## Matching a wanted minimum direct gap among crystals that contain lithium

This report tracks a search among 11 crystals that contain lithium for a minimum direct gap of 3.478 eV within 0.100 eV, using r2SCAN in the unnamed plane-wave code, one candidate per run. Known mean nearest-neighbour distance of the candidates, from earlier calculations:

```
candidate   structure  mean nearest-neighbour distance (Å)
Li2CdSnS4      Pmn2_1                               2.4236
Li4CuAuSb2        R3m                               2.7376
LiTaTeO6         Imma                               1.9896
Li2YInO4        I-4m2                               2.1960
NaLiTa2O6         R32                               2.0188
Na2LiCuSe2      P-6m2                               2.6429
LiTaO3            R3c                               1.9358
Li2Cu2NCl        Immm                               1.9414
LiZnPS4           I-4                               2.1466
Li2TaPO6          R-3                               1.7853
LiScCo4Se8      F-43m                               2.4196
```

Among crystals that contain lithium, a larger mean nearest-neighbour distance has mostly gone with a smaller minimum direct gap in earlier results, and the choice follows this.

The first calculation, for LiTaTeO6, gives 3.699 eV. The result is above the target, so the next candidate has a larger mean nearest-neighbour distance. NaLiTa2O6, at 2.0188 Å, gives 3.594 eV. Since the value is too high, we pick LiZnPS4, whose mean nearest-neighbour distance is larger at 2.1466 Å. The result is 3.503 eV. This crystal fits the target within tolerance, so the search stops here.